Calculations with r2SCAN, performed in VASP, are used to locate the pressure at which ZrTiO4 (R-3m) has a volume per atom of 10.141 Å³, within 0.030 Å³. Within this study, a crystal can be computed at 0, 5, 10 and 20 GPa only.

At 20 GPa, the starting point, the calculation returns 9.480 Å³. It is well established that pressure lowers the volume per atom. As the current result was too low, the setting 5 GPa was the sensible next choice, and it returned 9.950 Å³. On a linear estimate from the last two runs, the target lies near −1.1 GPa. The nearest setting on offer is 0 GPa, with a result of 10.138 Å³. This meets the target within the tolerance, and three runs were needed in all.